Which of the films with (100) faces has the density of states near the Fermi level I want?

Among 10 films with (100) faces, I looked for a density of states near the Fermi level of 1.3 states/eV per atom to within 0.1 states/eV per atom, calculating one candidate at a time with PBE in Quantum ESPRESSO.

The table below lists the mean nearest-neighbour distance for every candidate, taken from earlier calculations.

```
candidate       crystal structure    film  mean nearest-neighbour distance (Å)
TiPtSi2(100)               Pmn2_1   7.1 Å                                 2.43
Ni4ReMo(100)                 C2/m  11.5 Å                                 2.52
NbO2(100)                    C2/m   6.2 Å                                 1.92
RbRuMoAs2(100)              I-4m2   5.8 Å                                 2.71
Ti3NbN4(100)               I4/mmm  10.7 Å                                 2.09
NbW(100)                     Cmmm   9.7 Å                                 2.72
PtGe(100)                    Pnma   8.7 Å                                 2.50
WMoSi4(100)                  C2/m   3.9 Å                                 2.51
ZrTe(100)                    Pnma  11.1 Å                                 2.92
WMo(100)                     Cmmm   6.4 Å                                 2.61
```

For films with (100) faces, earlier results show a clear tendency: a larger mean nearest-neighbour distance mostly comes with a higher density of states near the Fermi level. I let this guide the choice.

I began with Ni4ReMo(100) and got 1.0 states/eV per atom. The result is below the target, so I picked NbW(100), whose mean nearest-neighbour distance is larger at 2.72 Å. It gives 1.3 states/eV per atom. That meets the target of 1.3 states/eV per atom, so this crystal is the one.